The task is to find the biaxial strain in the (001) plane at which Mg3Zn3Cd2O8 (Cm) has an in-plane stress of −1.25 GPa, within 0.20 GPa, using PBEsol in VASP. Calculations are available only at the following settings: -1.6, -0.8, +0.8 and +1.6 %.

At −1.6 %, the first run yields −2.29 GPa.

It is known that more stretching needs more tensile stress. As the value is too low, the search moves to +0.8 % and obtains 1.15 GPa.

A straight line through the two latest runs gives about −0.87 %. Rounded to the nearest setting, −0.8 %, the run yields −1.16 GPa.

The result meets the target of −1.25 GPa within the tolerance, so no further run is needed. The search took three runs.

The runs appear in the table below in the order in which they were carried out.

```
strain (%)  in-plane stress (GPa)
−1.6                        −2.29
0.8                          1.15
−0.8                        −1.16
```